A target shear modulus among crystals of space group I-42d that contain phosphorus

The task is to find, among 11 crystals of space group I-42d that contain phosphorus, one whose shear modulus is 40.33 GPa, within 1.00 GPa. Candidates are calculated one after another with PBEsol in VASP. We start from the formation energy of each candidate, known from earlier calculations:

```json
[
  {"candidate": "CuGeP2", "formation energy (eV/atom)": -0.05},
  {"candidate": "GaAlP2", "formation energy (eV/atom)": -0.49},
  {"candidate": "LiPN2", "formation energy (eV/atom)": -0.96},
  {"candidate": "Al2AsP", "formation energy (eV/atom)": -0.50},
  {"candidate": "CdSnP2", "formation energy (eV/atom)": -0.09},
  {"candidate": "Ga2AsP", "formation energy (eV/atom)": -0.36},
  {"candidate": "ZnGeP2", "formation energy (eV/atom)": -0.21},
  {"candidate": "CdPbP2", "formation energy (eV/atom)": 0.12},
  {"candidate": "ZnSnP2", "formation energy (eV/atom)": -0.18},
  {"candidate": "In2AsP", "formation energy (eV/atom)": -0.20},
  {"candidate": "CdGeP2", "formation energy (eV/atom)": -0.09}
]
```

Earlier results for crystals of space group I-42d that contain phosphorus show that those with a higher formation energy mostly have a lower shear modulus. We use this to guide the choice. The calculation for LiPN2, our first candidate, gives a shear modulus of 98.81 GPa. That result is too high, so a crystal with a higher formation energy comes next: ZnSnP2, whose formation energy is −0.18 eV/atom. It gives 40.68 GPa. That matches the target within the tolerance. This crystal is the one we were looking for.